Screening films that contain cadmium for a target ionisation energy

Question: which of 12 films that contain cadmium has an ionisation energy of 6.23 eV, within 0.10 eV? The ionisation energy is calculated for one candidate at a time with r2SCAN in VASP 6.6.1. Candidates and their band gap from prior calculations:

```
candidate         crystal structure    film  band gap (eV)
CdSiBi2(110)                  I-42d  11.5 Å           0.28
MgCdTe2(11-20)                  R3m   9.2 Å           2.38
CdSeO4(100)                  Pmn2_1   9.9 Å           2.82
CdTiO3(10-11)                   R-3  13.0 Å           3.16
Cd5SeS4(11-20)                  R3m   4.2 Å           2.46
ZnCdSeS(11-20)                  R3m   4.0 Å           2.67
CaCd2P2(11-20)                P-3m1   8.5 Å           1.09
Cd3Se2S(100)                  I-4m2   4.3 Å           2.29
CdPbSe2(10-10)               P6_3mc   3.7 Å           1.55
CdSiSbN(11-20)                 P3m1   9.8 Å           0.98
BeCd4Te3Se2(010)                 Cm   8.7 Å           2.02
CdHClO(11-20)                P6_3mc   5.5 Å           3.47
```

Guide for the search: in films that contain cadmium, earlier results pair a larger band gap mostly with a higher ionisation energy. For CdSiBi2(110), calculated first, the result is 4.42 eV. A larger band gap should raise the result. Candidate CdPbSe2(10-10) (1.55 eV) gives 5.28 eV. From a linear estimate the target lies at a band gap of about 2.95 eV. CdSeO4(100), with 2.82 eV, comes nearest of those left and gives 8.26 eV. Straight-line estimate: band gap 1.95 eV. Next: BeCd4Te3Se2(010), at 2.02 eV. Result 5.78 eV. A straight line through the last two results puts the target at a band gap of about 2.17 eV. Nearest among those left: Cd3Se2S(100) (2.29 eV), giving 5.98 eV. The last two results, joined by a straight line, place the target near a band gap of 2.63 eV. Of the remaining candidates, ZnCdSeS(11-20) (2.67 eV) is closest. Result 6.20 eV. The target was 6.23 eV, and this crystal meets it. Search stopped after six runs.